Among 8 crystals of space group Pm that contain selenium, we look for one whose minimum direct gap equals 0.36 eV, within 0.03 eV, calculating one candidate after another with PBE+D3(BJ) in Quantum ESPRESSO 7.5.

From earlier calculations, the mean nearest-neighbour distance of every candidate is already known:

| candidate | mean nearest-neighbour distance (Å) |
|---|---|
| Ga4Se3S | 2.423 |
| Sb2As2Te3Se3 | 2.679 |
| In4Se3S | 2.613 |
| Sb4TeSeS2I4 | 2.794 |
| Bi2Sb2Te3Se3 | 2.914 |
| BiSb3Te2Se4 | 2.855 |
| In4Te2SeS | 2.670 |
| Al4Se3S | 2.401 |

Among crystals of space group Pm that contain selenium, a larger mean nearest-neighbour distance mostly goes with a smaller minimum direct gap, according to earlier results. The search uses this to choose among the candidates.

A calculation on In4Te2SeS opens the search and returns 0.30 eV.

The result lies below the target. We move to a smaller mean nearest-neighbour distance and take In4Se3S (2.613 Å), which yields 0.37 eV.

That identifies the crystal in question, which ends the search after two runs.